At what biaxial strain in the (001) plane does the minimum direct gap of Ba4ZrHf3S2O10 (P4mm) come to 2.386 eV, within 0.010 eV? Calculations with PBE in Quantum ESPRESSO answer this. Results are available solely for -1, 0, +1 and +2 %.

The first run, at +2 %, gives 2.258 eV. Since the result at the extreme setting was already too low, the search continues on the one remaining side with +1 %, which gives 2.307 eV. A linear estimate places the target at about -0.6 %. The run at the nearest setting, -1 %, yields 2.516 eV. By a straight line through the two latest runs, the target lies at about +0.2 %, so 0 % is next, giving 2.383 eV. The target of 2.386 eV is thus met within the tolerance.